Finding a crystal with a chosen density of states near the Fermi level among crystals of space group Cm

Calculations with PBE in GPAW, one candidate at a time, are used to find which of 12 crystals of space group Cm has a density of states near the Fermi level of 0.157 states/eV per atom, within 0.010 states/eV per atom. The structures were not relaxed with the same method: that step was done earlier with r2SCAN. The following table gives the known mean atomic mass of each candidate.

<table>
<tr><th>candidate</th><th>mean atomic mass (u)</th></tr>
<tr><td>SiC</td><td>20.05</td></tr>
<tr><td>NbVW2Si5</td><td>72.44</td></tr>
<tr><td>TaNb2N3</td><td>68.13</td></tr>
<tr><td>NbW2Si5Ge</td><td>74.85</td></tr>
<tr><td>MoAsP</td><td>67.28</td></tr>
<tr><td>Si4GeSn3</td><td>67.64</td></tr>
<tr><td>TaNbW2Si5</td><td>86.88</td></tr>
<tr><td>Si3Sn2</td><td>64.33</td></tr>
<tr><td>NbPdW2Si5</td><td>78.60</td></tr>
<tr><td>NbW2Si5Sn</td><td>79.97</td></tr>
<tr><td>TaW2N3</td><td>98.44</td></tr>
<tr><td>TaAgW3</td><td>168.07</td></tr>
</table>

We can be guided by a trend seen before in crystals of space group Cm: those with a higher mean atomic mass mostly have a higher density of states near the Fermi level. Starting with NbPdW2Si5, we find a density of states near the Fermi level of 0.438 states/eV per atom. The result is above the target. The next candidate should have a lower mean atomic mass, so we take SiC (20.05 u) and obtain 0.155 states/eV per atom. This is the crystal we were looking for, so the search ends after two runs.